A crystal with a density of states near the Fermi level of 0.569 states/eV per atom, within 0.030 states/eV per atom, was sought among 15 crystals that contain hafnium. The density of states near the Fermi level was calculated for one candidate after another with PBE in CP2K 2026.2. From earlier calculations, the following values of mean nearest-neighbour distance are available for the candidates:

```
candidate              mean nearest-neighbour distance (Å)
Zr4Hf3Ge (Pmm2)                                       3.06
HfPd (CsCl type)                                      2.88
ZrHf3C4 (R-3m)                                        2.33
ScHfCu2 (Pm)                                          2.66
Hf4CdPt (C2/m)                                        2.94
Hf4ZnPt (C2/m)                                        2.89
HfZnSb (half-Heusler)                                 2.89
Hf4PtSi3 (Pm)                                         2.61
ZrHfSiGe (Pmm2)                                       2.74
ZrHf2TiN4 (Cm)                                        2.21
Hf4TiN5 (I4/mmm)                                      2.21
HfNbSiGe (Pmm2)                                       2.66
HfTi2N3 (P-3m1)                                       2.16
Hf2TaNiSi4 (Pm)                                       2.47
HfRuPb2O6 (Fm-3m)                                     2.18
```

Among crystals that contain hafnium, earlier results indicate that the density of states near the Fermi level is mostly higher where the mean nearest-neighbour distance is larger. This served as a guide in the search.

1. The first calculation was done for Hf4CdPt and gave a density of states near the Fermi level of 0.605 states/eV per atom.
2. To bring the result down, Hf4ZnPt was taken next, as its mean nearest-neighbour distance of 2.89 Å is smaller. It gave 0.642 states/eV per atom.
3. The rule of thumb did not hold for Hf4ZnPt: its result lies further from the target. So more than the mean nearest-neighbour distance counts, and further candidates were calculated. To bring the result down, HfPd was taken next, as its mean nearest-neighbour distance of 2.88 Å is smaller. It gave 0.907 states/eV per atom.
4. For HfPd, the result went the wrong way, which shows that the mean nearest-neighbour distance does not decide everything. The search was continued from there. To bring the result down, Hf2TaNiSi4 was taken next, as its mean nearest-neighbour distance of 2.47 Å is smaller. It gave 0.451 states/eV per atom.
5. The last two results, joined by a straight line, reach the target at a mean nearest-neighbour distance of about 2.58 Å. The candidate nearest to this, Hf4PtSi3 (2.61 Å), gave 0.558 states/eV per atom.

This crystal is therefore the one that was looked for, and the search was ended there.